Screening crystals that contain strontium for maximum zone-centre phonon frequency without LO shift

Which of 12 crystals that contain strontium has a maximum zone-centre phonon frequency without LO shift of 801.69 cm⁻¹, within 20.00 cm⁻¹? The maximum zone-centre phonon frequency without LO shift is calculated with PBEsol in VASP, one candidate at a time. The following values of volume per atom come from earlier calculations on the candidates.

| candidate | volume per atom (Å³) |
|---|---|
| Sr3PCl3 (Pm-3m) | 30.223 |
| SrTi2GeO6 (P4mm) | 12.835 |
| Sr2AsF (P4/mmm) | 25.471 |
| Ba2SrTeO6 (R-3) | 15.715 |
| SrIn3 (Cu3Au type) | 27.071 |
| SrSn2As2 (R-3m) | 27.127 |
| SrGa2Au3 (P6/mmm) | 20.164 |
| SrAg4Se2I2 (P4/mmm) | 29.157 |
| Sr2Hg (I4/mmm) | 36.998 |
| SrSnO3 (R-3c) | 13.299 |
| SrZnF4 (P4/mmm) | 13.060 |
| SrCaPCl (P4/mmm) | 26.172 |

The choice among crystals that contain strontium is guided by earlier results. Within crystals that contain strontium, a larger volume per atom mostly comes with a lower maximum zone-centre phonon frequency without LO shift.

The search starts with Sr3PCl3, which gives 225.94 cm⁻¹.

This is too low, so a crystal with a smaller volume per atom is next: SrTi2GeO6, at 12.835 Å³. It gives 790.91 cm⁻¹.

This crystal satisfies the target, and no further candidates are needed.